Which of the crystals of the CdI2 type has the wanted Fermi velocity?

Out of 12 crystals of the CdI2 type, we wanted the one whose Fermi velocity is 4.019 ×10⁵ m/s, give or take 0.100 ×10⁵ m/s. Each candidate was calculated in turn with LDA, using FLEUR MaX-R8.1. The structures were not relaxed with the same method. That step had been done with r2SCAN+D3(BJ) beforehand. For each candidate, the mean atomic mass is already known, as listed below.

\begin{tabular}{lr}
\hline
candidate & mean atomic mass (u) \\
\hline
PdSe2 & 88.1 \\
PtSe2 & 117.7 \\
ZrTe2 & 115.5 \\
TaO2 & 71.0 \\
NiSe2 & 72.2 \\
PtTe2 & 150.1 \\
TiS2 & 37.3 \\
VSe2 & 69.6 \\
SnTe2 & 124.6 \\
HfTe2 & 144.6 \\
CoO2 & 30.3 \\
VTe2 & 102.0 \\
\hline
\end{tabular}

For crystals of the CdI2 type, earlier results suggest a trend: the mean atomic mass and the Fermi velocity tend to rise together, so those with a higher mean atomic mass mostly have a higher Fermi velocity. This guides which one to pick.

The search begins with PdSe2. Its Fermi velocity is 5.555 ×10⁵ m/s. Too high, so the next choice is a crystal whose mean atomic mass is lower. That is VSe2, at 69.6 u, and it comes out at 2.970 ×10⁵ m/s. Drawing a straight line through the last two points, the target should lie near a mean atomic mass of 77.1 u. The closest remaining candidate is NiSe2 at 72.2 u, which gives 5.020 ×10⁵ m/s. That is too high, so the next candidate should have a lower mean atomic mass: TaO2, with a mean atomic mass of 71.0 u. It gives 3.134 ×10⁵ m/s. So the search ends here with no hit. It is worth seeing how that conclusion is reached. The results and the guiding rule together say the wanted crystal should have a mean atomic mass between 71.0 u and 72.2 u, and when I checked the candidates we had not run yet, none of them fell between those values. The closest result was TaO2's, at 3.134 ×10⁵ m/s.